# Determination of the biaxial strain in the (001) plane at which Zr2HfSnS8 (C2/m) attains a target strain normal to the plane

The biaxial strain in the (001) plane at which the strain normal to the plane of Zr2HfSnS8 (C2/m) reaches −1.336 %, within 0.100 %, was sought by calculations at the PBE level with GPAW 26.7.0. Runs are available at -3, -1.5, +1.5 and +3 % only.

The first run, at −1.5 %, gave 0.617 %. A value that is too high has been obtained up to this point. Since a crystal that is stretched in a plane usually gets thinner across it, the setting +3 % is selected next, and the result is −1.371 %. The tolerance is met, and the search is concluded with two runs in total. By interpolation between the runs, exactly −1.336 % would be reached at about +2.92 %.